Screening of crystals of three elements by volume per atom

Which of 12 crystals of three elements has a volume per atom of 13.6 Å³, within 0.6 Å³? The volume per atom is calculated with PBEsol in Quantum ESPRESSO 7.5, one candidate at a time. The mean atomic mass, already known, is listed for each candidate:

| candidate | mean atomic mass (u) |
|---|---|
| Cu7Ag2Pt3 (P-4m2) | 103.8 |
| La3GaIn4 (I4/mcm) | 118.2 |
| VBO4 (I-4) | 21.0 |
| CaPb2O5 (C2/c) | 66.8 |
| HgCdTe2 (P-4m2) | 142.1 |
| CrFeAs2 (Pmc2_1) | 64.4 |
| GaAgTe2 (R-3m) | 108.2 |
| TiSi3O8 (Immm) | 21.7 |
| Co2NiPt (P3m1) | 92.9 |
| BiAsO4 (I4_1/a) | 58.0 |
| Ba2MgN2 (I4/mmm) | 65.4 |
| GaAuRu2 (P4/mmm) | 117.2 |

Among crystals of three elements, earlier results indicate that a higher mean atomic mass mostly goes with a larger volume per atom. The choice of candidates was guided by this.

The first candidate is CaPb2O5. Its volume per atom comes out as 15.4 Å³.

Since the result is too high, BiAsO4 follows, its mean atomic mass being lower at 58.0 u. It gives 12.6 Å³.

From a straight line through the latest two points, a mean atomic mass of about 61.1 u is expected. CrFeAs2 (64.4 u) is calculated next: 13.5 Å³.

With this result the search ends, since this crystal is the one being looked for.